# Search over share of Cl replaced by I for a target Poisson's ratio of CsCl (CsCl type)

For CsCl (CsCl type), the share of Cl replaced by I was sought at which the Poisson's ratio equalled 0.275 to within 0.001. The Poisson's ratio was calculated with PBE using SIESTA 5.4.2. No settings other than 0, 25, 50, 75 and 100 % could be used for the runs.

The search began at 100 %, where the result was 0.268. Since the first run already lay at an end of the range and fell below the target, the remaining choices lay on a single side. The search moved to 75 %, where the result was 0.275. This value satisfied the tolerance set for the target, and the search finished after two runs in total.